### A hunt through crystals with the wurtzite structure for a target band gap

The search is for one of 11 crystals with the wurtzite structure with a band gap of 8.1 eV, give or take 0.1 eV. Each candidate is calculated in turn with PBE in FLEUR. Before these calculations, the structures had been relaxed with LDA. Here is the known mean atomic mass for each candidate:

| candidate | mean atomic mass (u) |
|---|---|
| GaN | 41.9 |
| CdSe | 95.7 |
| ZnS | 48.7 |
| CdTe | 120.0 |
| LiF | 13.0 |
| SnC | 65.4 |
| SiC | 20.0 |
| ZnTe | 96.5 |
| HgTe | 164.1 |
| GeSn | 95.7 |
| InN | 64.4 |

Past results for crystals with the wurtzite structure point the way, since a higher mean atomic mass in these crystals has mostly come with a smaller band gap.

HgTe goes first, and its band gap comes out at 0.0 eV. That is too low, so the next pick has a lower mean atomic mass: LiF, at 13.0 u. It gives 8.2 eV. This crystal fits the target of 8.1 eV, and the search ends here.